Crystals that contain tin: selection by volume per atom

Among 11 crystals that contain tin, one with a volume per atom of 9.6 Å³ (tolerance 0.6 Å³) is sought. Candidates are calculated one by one using SevenNet-0 in SevenNet. Candidates and their known mean atomic masses:

| candidate | mean atomic mass (u) |
|---|---|
| TiSi2SnO8 (Pm) | 29.2 |
| Ge3Sn2Pb3 (Pm) | 134.6 |
| Li13Sn5 (P-3m1) | 38.0 |
| Y5Sn3 (P6_3/mcm) | 100.1 |
| Sr2ZrSnS6 (P-3m1) | 57.8 |
| FeCu2SnS4 (I-42m) | 53.7 |
| SiGeSnPb (P-4m2) | 106.7 |
| Li4Mg2Sn2SeS7 (P1) | 38.6 |
| PdSnS2 (Imma) | 72.3 |
| Si5Ge2Sn (R3m) | 50.5 |
| MgSnN2 (R3m) | 42.8 |

For crystals that contain tin, earlier results link a higher mean atomic mass to a mostly larger volume per atom. The next candidate is chosen on that basis.

1. The search begins with MgSnN2, for which the result is 14.5 Å³.
2. Too high. Moving to a lower mean atomic mass, TiSi2SnO8 (29.2 u) is calculated and yields 9.8 Å³.

The value agrees with 9.6 Å³ within tolerance, which identifies this crystal as the one being searched for.